Here we search 10 crystals of space group I4/mmm for one whose longitudinal speed of sound comes to 6.54 km/s within 0.10 km/s. Calculations with r2SCAN in the unnamed plane-wave code are run for one candidate at a time.

Before starting, it helps to look at the mean nearest-neighbour distance of the candidates, which earlier calculations have already provided.

| candidate | mean nearest-neighbour distance (Å) |
|---|---|
| LiHf2 | 3.0279 |
| Cu5Ag3 | 2.6722 |
| AlCd2Cu5 | 2.5589 |
| InPd3 | 2.7908 |
| Ta2NbC3 | 2.2148 |
| NbSi2 | 2.6801 |
| V7Co | 2.5313 |
| ReGe2 | 2.6829 |
| ThAl8Ni4 | 2.5931 |
| TaNb6 | 2.8584 |

Earlier results for crystals of space group I4/mmm show that those with a larger mean nearest-neighbour distance mostly have a lower longitudinal speed of sound. We used this to guide our choice of candidates.

The calculation for Cu5Ag3, the first candidate, gives 4.46 km/s. Since we are below the target, we look for a smaller mean nearest-neighbour distance. For V7Co it is 2.5313 Å, and the result is 6.53 km/s. With this result the crystal meets the requirement, and the search stops.